## Finding the biaxial strain in its plane that gives GaS (single layer) the wanted film height

We seek the biaxial strain in its plane at which GaS (single layer) attains a film height of 4.579 Å to within 0.007 Å, determining it through RPBE calculations in GPAW. In practice this question can only be addressed at -1.2, 0, +1.2 and +2.4 %, since these are the only settings at which runs are possible.

A calculation at 0 % provides the starting value of 4.667 Å. The result exceeds the target, but one run alone does not reveal which way to move, so a further calculation at −1.2 % follows and gives 4.711 Å. On a linear estimate the target lies at about +2.4 %, and at +2.4 %, the nearest setting available, one obtains 4.579 Å. Since this meets the target of 4.579 Å within the tolerance, the search ended here, having required three runs in all.